Among 8 crystals of space group I-42m, one with a density of 7.1 g/cm³ is sought, within 0.2 g/cm³. The density comes from PET-OMat-S runs in UPET, one candidate after the other.

Each candidate's mean atomic mass, known beforehand, is given below.

```
candidate    mean atomic mass (u)
NaHf2FeO6                    53.2
MgCu2SiS4                    38.5
Na3BiO4                      42.7
ZnAu2SnTe4                  136.1
Na3VO4                       23.0
ZnIn2Se4                     87.3
Zr3HfIn6Au6                 145.2
LiLaTi2O6                    33.8
```

Earlier results for crystals of space group I-42m suggest that a higher mean atomic mass usually comes with a higher density. The search uses this.

1. First: MgCu2SiS4. Result: 3.4 g/cm³.
2. That is too low, so the next candidate has a higher mean atomic mass: ZnIn2Se4, at 87.3 u. It gives 5.1 g/cm³.
3. By a straight line through the two latest results, the target lies near a mean atomic mass of 144.7 u. Zr3HfIn6Au6, at 145.2 u, is nearest and gives 11.8 g/cm³.
4. Too high. Next comes ZnAu2SnTe4, with a lower mean atomic mass of 136.1 u. Result: 6.9 g/cm³.

A match. Search finished after four runs.